One at a time, candidates from 13 crystals that contain nickel are calculated with MACE-MPA-0 in MACE 0.3.16, until one shows a Debye temperature of 246 K within 9 K.

The table below gives the mean atomic mass of every candidate, which is known in advance.

| candidate | structure | mean atomic mass (u) |
|---|---|---|
| La2NiSiO6 | P4/mmm | 46.1 |
| CoNi5Ir2Si8 | Pm | 60.1 |
| Ni2Pd4Sn3 | Amm2 | 99.9 |
| Co4NiCu | Cm | 59.7 |
| CsYNi4As4 | C2/m | 75.6 |
| NiPdIr2SiGe3 | Pm | 99.4 |
| Co2NiRu | P3m1 | 69.4 |
| ZrNiGe2 | P4/nmm | 73.8 |
| Al2Co3Ni2Cu3 | Pm | 53.9 |
| NiCuIr2 | I4/mmm | 126.7 |
| Ni6PdIrSi8 | Pm | 54.7 |
| AlCoNi | half-Heusler | 48.2 |
| Ti3Ni3SiGe2 | P-6 | 54.8 |

Among crystals that contain nickel, a higher mean atomic mass has mostly gone with a lower Debye temperature in earlier results, and the search uses this as a guide.

The calculation for Ti3Ni3SiGe2, the first candidate, gives 464 K.

Since the value is too high, the search turns to a higher mean atomic mass, choosing Ni2Pd4Sn3 (99.9 u). It gives 250 K.

With this result the target is met, and the search among the crystals is complete.